The question here is at which biaxial strain in the (0001) plane the mean nearest-neighbour distance of TaCo6Mo (P-6m2) reaches 2.4836 Å, within 0.0020 Å. We answer it with PET-OMat-S calculations in UPET 0.3.1. Keep in mind that calculations can be run only at -2.25, -1.5, -0.75 and 0 %, so the answer has to be one of these settings.

We start at 0 % and obtain 2.4960 Å. The result so far is too high, and stretching a crystal usually moves its atoms apart. On that basis the search continues with −1.5 %, which returns 2.4645 Å.

From the last two runs, a linear estimate gives about −0.59 %. At −0.75 %, the nearest available setting, the result is 2.4825 Å. This meets the target of 2.4836 Å within the tolerance, so no further runs are needed.